Which of 10 crystals of two elements has an elastic constant C12 of 40.07 GPa, within 4.00 GPa? This was determined by calculating the elastic constant C12 of one candidate at a time in SIESTA with WC. Earlier calculations provide volume per atom for all candidates, as summarised below.

```
candidate     structure  volume per atom (Å³)
Fe3Au        Cu3Au type                 12.99
GaAs        zinc blende                 23.22
LiPd            WC type                 13.54
Cu2Se             Pn-3m                 23.51
InBi             P4/nmm                 30.02
NbSi2            I4/mmm                 14.59
Si3As4            P-43m                 21.68
Al2Au      antifluorite                 18.42
CdTe        zinc blende                 34.40
Mg2Si      antifluorite                 21.53
```

The choice was guided by a trend seen in earlier results for crystals of two elements: a larger volume per atom mostly comes with a lower elastic constant C12.

1. Starting with Al2Au, a value of 89.66 GPa is found.
2. Too high a value is obtained, so the search moves to a larger volume per atom. Cu2Se, at 23.51 Å³, gives 56.91 GPa.
3. To bring the result down, InBi was tried, having a larger volume per atom of 30.02 Å³. It gives 41.72 GPa.

The search therefore stops here, since this is the crystal that was sought.